Objective: find the biaxial strain in the (110) plane at which the density of Ga2BiAs (P-4m2) reaches 6.229 g/cm³ within 0.008 g/cm³. Each run is a PBE calculation in VASP. Runs are available only at the following settings: -2.25, -1.5, -0.75 and 0 %.

The initial calculation at 0 % yields 6.183 g/cm³.

As stretching a crystal usually lowers its density, a value that is too low indicates on which side to continue. The next run uses -0.75 % and yields 6.233 g/cm³.

The result agrees with the target of 6.229 g/cm³ within the tolerance. The search is complete after two runs.